The question is which of 10 crystals of space group C2/m has an effective hole mass of 0.314 mₑ, within 0.040 mₑ. The effective hole mass is calculated with r2SCAN+D3(BJ) in GPAW, one candidate at a time. Values of the band gap from earlier calculations are available for all candidates and are shown below.

| candidate | band gap (eV) |
|---|---|
| Cd3Bi2S2Cl8 | 3.026 |
| Zr2PtSnS8 | 0.970 |
| GeP | 0.673 |
| TeI | 0.931 |
| Hf2TiS6 | 0.710 |
| Pt3SnS8 | 1.165 |
| BiSbTe3 | 0.426 |
| MoTeSe | 0.900 |
| Hf4TiSe10 | 0.329 |
| WMoTeSe3 | 0.820 |

Earlier results for crystals of space group C2/m show that those with a larger band gap mostly have a larger effective hole mass, and this guides the choice of candidates. The search opens with WMoTeSe3, for which the result is 1.084 mₑ. To bring the result down, a crystal with a smaller band gap is needed, and Hf4TiSe10, with a band gap of 0.329 eV, gives 0.245 mₑ. Following a straight line through the last two results, the target should lie at a band gap of about 0.369 eV. The nearest candidate still available is BiSbTe3, with 0.426 eV, and it gives 0.120 mₑ. With BiSbTe3 the value went the wrong way, despite what the band gap suggested, so more than the band gap is at work here. Further candidates follow. As the result is too low, the search moves to a larger band gap and takes Hf2TiS6 (0.710 eV), which comes out at 0.697 mₑ. A straight line through the last two results puts the target at a band gap of about 0.521 eV. Of the candidates left, GeP comes nearest, at 0.673 eV, and gives 0.342 mₑ. With this the result falls inside the tolerance, which identifies the crystal that was looked for.